**Selection by formation energy within crystals of space group P422**

The aim of this search is to find which of 8 crystals of space group P422 has a formation energy of -0.588 eV/atom, within 0.100 eV/atom. The formation energy is calculated for one candidate at a time with PBE in Quantum ESPRESSO. Earlier calculations provide the volume per atom for every candidate, as set out in the following table.

| candidate | volume per atom (Å³) |
|---|---|
| TaNbTe8 | 30.56 |
| HfTi2MoO8 | 10.29 |
| TaNbSe8 | 23.26 |
| HfTi2GeO8 | 10.15 |
| HfTi2RuO8 | 10.06 |
| NbSbTe8 | 35.05 |
| Mn2In8CuAu | 21.35 |
| HfTi2VO8 | 10.04 |

Earlier results for crystals of space group P422 show that those with a larger volume per atom mostly have a higher formation energy, and this guides the choice of candidates.

The search started from HfTi2MoO8, for which the calculated formation energy is -2.689 eV/atom. As the value is too low, the search moved to a larger volume per atom, taking TaNbSe8 (23.26 Å³). The outcome was -0.520 eV/atom. This identifies the crystal sought, and no further candidates need to be examined.